Tuning the minimum direct gap of YAl5N6 (P-3m1) by pressure

The question addressed is which pressure brings the minimum direct gap of YAl5N6 (P-3m1) to 3.085 eV, within 0.006 eV. Answers are obtained from PBE0@PBE calculations carried out in GPAW 26.7.0. Structural relaxation was carried out beforehand with a different method, r2SCAN. Within this study, a crystal can be evaluated at 0, 4, 8 and 12 GPa only.

At 0 GPa, the initial calculation yields 3.205 eV. The initial calculation was made at an extreme setting and produced a value above the target. This leaves only settings on one side, and the search proceeds to 8 GPa, for which the result is 3.125 eV. Drawing a straight line through the two most recent points, one expects the target at roughly 12.0 GPa. The run at 12 GPa, the nearest available setting, gives 3.087 eV. This value satisfies the tolerance, and the search therefore ends.

The following table summarises all runs in the sequence in which they were performed.

| pressure (GPa) | minimum direct gap (eV) |
|---|---|
| 0 | 3.205 |
| 8 | 3.125 |
| 12 | 3.087 |